For CoNi5 (C2/m), we seek the biaxial strain in the (001) plane that yields a volume per atom of 10.949 Å³ to within 0.030 Å³, by means of MEAM calculations in LAMMPS. No settings other than -2, -1, 0, +1 and +2 % were included in the calculations.

A first run is performed at +2 % and gives 11.266 Å³. The present value is too high. Because stretching a crystal usually gives it more volume, the appropriate next setting is +1 %, and this yields 11.118 Å³.

A straight line through the last two runs reaches the target at approximately -0.1 %. The nearest available setting, 0 %, gives 10.966 Å³. As this matches 10.949 Å³ within the tolerance, the procedure is complete after three runs.

All calculations are summarised in the following table, in chronological order.

```
strain (%)  volume per atom (Å³)
2                         11.266
1                         11.118
0                         10.966
```